A prescribed density for ZnCd5O6 (P-3m1) and the biaxial strain in the (0001) plane required to reach it

The following question is considered: at which biaxial strain in the (0001) plane is a density of 7.90 g/cm³ obtained for ZnCd5O6 (P-3m1), within 0.02 g/cm³? It is answered by calculations with PBEsol+D3 in SIESTA. The settings open to calculation are restricted to 0, +1.5, +3 and +4.5 %.

A first calculation is made at +1.5 %, giving 8.05 g/cm³. Because the current result is too high and stretching a crystal usually lowers its density, the search proceeds to +3 %. The value found there is 7.94 g/cm³. The last step went in the right direction but not far enough, so the next run is made at +4.5 %. It gives 7.84 g/cm³. The target of 7.90 g/cm³ lies between the results for the neighbouring settings +3 % and +4.5 %, but neither result falls within the tolerance. The closest is obtained at +3 %, with 7.94 g/cm³. A linear interpolation between the two results reaches the target at about +3.6 %.